Screening crystals that contain strontium for a prescribed effective hole mass

Which of the 11 crystals that contain strontium has an effective hole mass of 0.405 mₑ? A result within 0.080 mₑ is accepted, and the effective hole mass is obtained for each candidate separately from TPSS calculations in VASP. The table below lists the band gap of the candidates, taken from earlier calculations.

```
candidate   structure  band gap (eV)
Sr3Hf2SnO9     P4/mmm           3.01
Sr3Zr2SnO9     P4/mmm           2.94
Sr2HfGeO6       Fm-3m           4.41
SrZnPF         P4/nmm           1.01
SrSO3          P2_1/m           4.63
BaSrH4         P4/mmm           1.17
Cs2SrV4O12     P4/mmm           2.62
SrCN2            R-3m           3.60
SrMg2Bi2        P-3m1           0.62
Sr2TiPbO6      P4/mmm           0.53
Sr2ZrHfO6        I4/m           3.95
```

The selection is guided by earlier results for crystals that contain strontium, in which a larger band gap mostly accompanies a larger effective hole mass.

For Sr3Zr2SnO9, taken first, the effective hole mass comes out as 1.349 mₑ. The value lies above the target. A candidate with a smaller band gap is therefore needed, and BaSrH4, with 1.17 eV, is calculated, giving 0.378 mₑ. The search is concluded here, as this crystal gives the required value.